The target is an electron affinity of 4.29 eV ± 0.03 eV for WMo2S6 (single layer). The biaxial strain in its plane is varied and each setting is evaluated with PBEsol in GPAW 26.7.0. Calculations are available only at the following settings: 0, +0.8, +1.6 and +2.4 %.

At 0 %, the initial calculation yields 4.09 eV. An extreme setting was tried first. Its result was too low, which leaves only the settings on one side of it. Of these, +1.6 % is run next and gives 4.35 eV.

The target lies between the results at 0 % and +1.6 %. The intermediate setting +0.8 % gives 4.22 eV. The search ends without a match. Adjacent settings +0.8 % and +1.6 % bracket the target of 4.29 eV, yet both results fall outside the tolerance. The nearest result is 4.35 eV, from +1.6 %, and a straight line between the two reaches the target near +1.23 %.